### Searching among germanium-doped crystals for a target substitution energy

We have 12 germanium-doped crystals and want one with a substitution energy of 1.180 eV, give or take 0.200 eV. The substitution energy is obtained from MACE-MPA-0 calculations in MACE 0.3.16, for one candidate after another. The change in volume per atom of each candidate is known from earlier calculations and is listed below.

```
candidate  crystal structure                                                                defect  change in volume (%)
MgTiIn2N4              P-6m2                                            Ge-doped, cell of 32 atoms                  −2.1
ZnSiN2                  P3m1                                            Ge-doped, cell of 36 atoms                   6.0
LiAlO2                  R-3m    Ge-doped, +1% biaxial strain in the (0001) plane, cell of 52 atoms                  −0.1
CeOs4P12                Im-3                                            Ge-doped, cell of 34 atoms                   1.0
ZrHfSi2               P2_1/m                                            Ge-doped, cell of 32 atoms                   0.5
Cu2HgSnS4              I-42m                                            Ge-doped, cell of 32 atoms                  −1.7
TiAl                  P4/mmm                                            Ge-doped, cell of 32 atoms                  −0.6
ZnSnO3                   R-3                                            Ge-doped, cell of 40 atoms                  −1.5
Cu4SbAs                 P4mm  Ge-doped, +2.25% biaxial strain in the (001) plane, cell of 24 atoms                  −0.2
BaCaSb4                   Pm                                            Ge-doped, cell of 24 atoms                  −1.2
ZnSiAsP                   Cc                                            Ge-doped, cell of 32 atoms                   0.6
GaAlP2                 P-4m2                                            Ge-doped, cell of 32 atoms                   0.0
```

Among germanium-doped crystals, a larger change in volume per atom has mostly gone together with a higher substitution energy in earlier results, and we use this to choose.

For the first candidate, Ge-doped ZnSiN2, the calculation gives 3.697 eV.

The result lies above the target. We therefore move to Ge-doped CeOs4P12, with a smaller change in volume per atom of 1.0 %, and obtain 1.069 eV.

This result is within the tolerance of the target value, so the search stops, having needed two runs.